## The surface energy of films with (010) faces that contain arsenic and the choice of a suitable crystal

From 10 films with (010) faces that contain arsenic, a crystal is to be identified whose surface energy is 0.384 J/m², within 0.020 J/m². The surface energy is obtained one candidate at a time from PBE calculations in VASP.

Earlier calculations provide the mean nearest-neighbour distance for every candidate, as shown below.

```
candidate        crystal structure    film  mean nearest-neighbour distance (Å)
CoNiAs2(010)                  Pnnm  12.5 Å                               2.3495
Ga2In3As5(010)                  Cm   4.2 Å                               2.5013
GaInSbAs(010)                 Pmm2  19.8 Å                               2.6445
Nb2AsP(010)                   Imm2   3.4 Å                               2.4499
In3AsPN(010)                    Cm   8.1 Å                               2.3005
AlIn2As3(010)                   Cc   6.4 Å                               2.5332
AlGaIn2As4(010)                 Cm   4.2 Å                               2.4848
AlGa3As2P2(010)                 Cm   8.0 Å                               2.3867
AlGa3AsP3(010)                  Cm   7.9 Å                               2.3698
AlGa2As2P(010)                Imm2   8.0 Å                               2.4145
```

Among films with (010) faces that contain arsenic, the surface energy has in earlier results mostly fallen as the mean nearest-neighbour distance rises, and the search is guided accordingly. The first candidate is AlGa3AsP3(010), whose surface energy comes out as 0.708 J/m². Since the value is too high, a candidate with a larger mean nearest-neighbour distance is chosen, namely Nb2AsP(010) (2.4499 Å). The calculation gives 1.792 J/m². The value for Nb2AsP(010) departs from the target, contrary to expectation from the mean nearest-neighbour distance. Other factors evidently play a part. The search proceeds. To lower the result, the search moves to a larger mean nearest-neighbour distance: GaInSbAs(010), with 2.6445 Å, gives 0.382 J/m². This lies within the tolerance, and the crystal is accordingly the one sought.